## Tuning the volume per atom of Eu2TeSe (R-3m) by biaxial strain in the (0001) plane

The task is to find the biaxial strain in the (0001) plane at which the volume per atom of Eu2TeSe (R-3m) reaches 31.892 Å³, within 0.060 Å³. This is determined by calculations with PBE in VASP. Only the settings -1.6, -0.8, 0, +0.8 and +1.6 % can be run.

At 0 %, the calculated value is 31.331 Å³. So far the value is too low. It is known that stretching a crystal usually gives it more volume. The next setting is therefore +0.8 %, which gives 31.618 Å³. A straight line through the last two runs reaches the target at about +1.56 %. The nearest available setting is +1.6 %, which gives 31.914 Å³. This meets the target of 31.892 Å³ within the tolerance, and the search stops here.

For reference, the runs are tabulated below in the order in which they were carried out.

```
strain (%),volume per atom (Å³)
0,31.331
0.8,31.618
1.6,31.914
```